Calculations with r2SCAN in GPAW 26.7.0, made for one candidate at a time, are to find which of 10 films that contain hydrogen has an ionisation energy of 5.695 eV, within 0.100 eV. Earlier calculations give the band gap of each candidate, as listed below.

| candidate | crystal structure | film | band gap (eV) |
|---|---|---|---|
| SrH2(110) | fluorite | 8.3 Å | 2.067 |
| SrCaOsH6(110) | F-43m | 5.2 Å | 2.465 |
| KHF2(100) | I4/mcm | 13.7 Å | 7.821 |
| Li4PH(001) | I4_1/a | 6.0 Å | 1.952 |
| Ge4H(0001) | – | 13 Å, H-capped, H at the surface | 0.291 |
| Ca3H2I4(100) | I4/mmm | 4.5 Å | 3.172 |
| K2HBrO(100) | P2_1/m | 19.0 Å | 4.041 |
| Si2Ge2H(0001) | – | 13 Å, H-capped, H at the surface | 0.933 |
| YH2Cl(11-20) | P6/mmm | 11.4 Å | 1.700 |
| LiH(001) | rock salt | 10.1 Å | 2.884 |

For films that contain hydrogen, previous results indicate that the ionisation energy is mostly higher where the band gap is larger. The search uses this to select candidates. First, SrCaOsH6(110) is calculated. Its ionisation energy comes out as 3.935 eV. This is too low, so a crystal with a larger band gap comes next: K2HBrO(100), with a band gap of 4.041 eV. It gives 4.690 eV. The value falls short of the target, so the search moves to a larger band gap, taking KHF2(100) (7.821 eV). Its result is 8.659 eV. Taken together, the results and the rule that guided the search place the wanted crystal at a band gap between 4.041 eV and 7.821 eV. None of the candidates not yet computed falls in this interval, so the search ends without a match. The closest result is that of K2HBrO(100), at 4.690 eV.